## Crystal selection by maximum gap near the Fermi level among point defects in crystals that contain scandium

Objective: identify which of 11 point defects in crystals that contain scandium has a maximum gap near the Fermi level of 1.63 eV, within 0.06 eV. The maximum gap near the Fermi level is calculated for one candidate at a time with r2SCAN in the unnamed code.

The change in volume per atom of each candidate, known from earlier calculations, is listed below.

| candidate | crystal structure | defect | change in volume (%) |
|---|---|---|---|
| ScZn3AlO6 | R3m | In-doped, cell of 44 atoms | 1.88 |
| ScAlN2 | P-3m1 | Sn-doped, cell of 48 atoms | 0.18 |
| YSc3AlN5 | Cm | Mn-doped, cell of 30 atoms | -0.78 |
| Sc2O3 | R-3c | N-doped, cell of 40 atoms | 0.61 |
| Sc2GaInN4 | P3m1 | O-doped, cell of 32 atoms | 0.55 |
| Sc2GaN3 | Cmc2_1 | Cd-doped, cell of 36 atoms | 1.17 |
| Sc4AlN5 | Immm | 20% O | -0.44 |
| Y3Sc4N7 | R3m | Sr-doped, cell of 42 atoms | 1.02 |
| MgSc2GeO6 | P2_1/c | P-doped, cell of 40 atoms | 5.73 |
| ScAlGa2In2N6 | Cm | Se-doped, cell of 36 atoms | 4.02 |
| YSc3Al2N6 | C2 | Sn-doped, cell of 36 atoms | 0.91 |

Earlier results for point defects in crystals that contain scandium show that those with a larger change in volume per atom mostly have a larger maximum gap near the Fermi level. This guides the choice of candidates.

Starting with Cd-doped Sc2GaN3, the calculation yields a maximum gap near the Fermi level of 1.82 eV. To lower the result, N-doped Sc2O3 is chosen, whose change in volume per atom is smaller (0.61 %). Its value is 2.51 eV. Contrary to the guiding assumption, N-doped Sc2O3 gives a value further from the target. Change in volume per atom alone does not account for the result. Further candidates are calculated. Since the value exceeds the target, the search moves to a smaller change in volume per atom. Mn-doped YSc3AlN5, at -0.78 %, gives 0.34 eV. Joining the last two results by a straight line gives a change in volume per atom of about 0.05 % for the target. The closest candidate left is Sn-doped ScAlN2, at 0.18 %, which yields 0.84 eV. Below target. Selecting a larger change in volume per atom: O-doped Sc2GaInN4, change in volume per atom 0.55 %, result 1.62 eV. The search is complete: the crystal sought has been identified after five runs.